For LiF (rock salt), the band gap is to be brought to 6.2 eV within 0.1 eV by choosing the share of Li replaced by Na. Runs use PBE in Quantum ESPRESSO. Calculations are limited to 0, 25, 75 and 100 %.

At 75 %, the first calculation gives 6.5 eV. The value is above the target. With only one run the direction is unclear, so 25 % is tried next, giving 7.6 eV.

On a linear estimate the target lies at about 89 %. The nearest setting that can be used is 100 %. It gives 6.1 eV. The result is within the tolerance. The search is complete after three runs.